The search covers 15 crystals of space group P3m1 that contain carbon. Target: an elastic constant C11 of 422 GPa, within 10 GPa. Each candidate is calculated in turn, with PET-MAD-S 1.6 in UPET.

The formation energy of every candidate is known from earlier calculations. It is listed below.

| candidate | formation energy (eV/atom) |
|---|---|
| Hf2WCN2 | -1.01 |
| VW3CN3 | -0.44 |
| Ge3C | 0.56 |
| TaSi4C5 | -0.21 |
| ZrHfW2C2 | -0.45 |
| HfNbCN | -1.25 |
| Ge2SnPb5C4 | 1.04 |
| Nb2V2CN3 | -0.97 |
| SiPbC2 | 0.84 |
| Nb2W2CN3 | -0.68 |
| TaSi2Ge2C | 0.23 |
| ZrHf2C2N | -1.45 |
| HfTa2CN2 | -1.18 |
| Nb5MoB3C3 | -0.54 |
| Hf2NbC2N | -1.24 |

Among crystals of space group P3m1 that contain carbon, a higher formation energy mostly goes with a lower elastic constant C11. Earlier results show this. The choice of candidate follows it. First up: Nb5MoB3C3, with a calculated elastic constant C11 of 443 GPa. The result exceeds the target. So the search moves to a higher formation energy, picking VW3CN3 (-0.44 eV/atom). The result is 526 GPa. The rule of thumb fails for VW3CN3. The result moved away from the target. The formation energy is only a partial guide. Being too high, the value points to a higher formation energy. Accordingly, TaSi2Ge2C (0.23 eV/atom) is calculated next, giving 185 GPa. A straight line through the last two results puts the target at a formation energy of about -0.24 eV/atom. Of the remaining candidates, TaSi4C5 comes nearest, at -0.21 eV/atom. It gives 429 GPa. This crystal fits the requirement. No further candidates are needed.